Selecting from crystals that contain zirconium by maximum zone-centre phonon frequency without LO shift

The search covers 12 crystals that contain zirconium. For each candidate, the unnamed code calculates the maximum zone-centre phonon frequency without LO shift with rVV10. The target is 246.8 cm⁻¹, with a tolerance of 5.0 cm⁻¹.

For each candidate, the mean nearest-neighbour distance is already known from earlier calculations. The table shows these values.

```
candidate          mean nearest-neighbour distance (Å)
ZrPt3Se4S4 (P2/m)                               2.5259
ZrSnSe4 (P-3m1)                                 2.7498
Zr3Te5Se (R3)                                   2.8380
ZrO2 (R-3m)                                     2.1363
ZrTiSe2S2 (P3m1)                                2.5638
ZrSe2 (R-3m)                                    2.7242
ZrTe2 (R-3m)                                    2.9363
ZrSeS (P2/m)                                    2.6338
ZrSe2 (P6_3/mmc)                                2.7446
Zr3WTe8 (P-6m2)                                 2.9054
ZrTe2 (CdI2 type)                               2.9368
ZrS2 (R-3m)                                     2.5871
```

For crystals that contain zirconium, earlier results show a trend. Where the mean nearest-neighbour distance is larger, the maximum zone-centre phonon frequency without LO shift is mostly lower. The choice of candidates follows this trend.

The search starts with ZrTe2 (R-3m). The result is 208.8 cm⁻¹.

The result lies below the target. The search moves to a smaller mean nearest-neighbour distance. The next candidate is Zr3WTe8, with 2.9054 Å. It yields 218.6 cm⁻¹.

This result is too low. The next candidate therefore has a smaller mean nearest-neighbour distance. It is ZrSnSe4, with a mean nearest-neighbour distance of 2.7498 Å. Its result is 239.8 cm⁻¹.

The linear estimate through the last two points is a mean nearest-neighbour distance of about 2.6984 Å. No remaining candidate matches it exactly. ZrSe2 (R-3m) is nearest, at 2.7242 Å, and gives 245.8 cm⁻¹.

This is the crystal the search was looking for. It was found after four runs.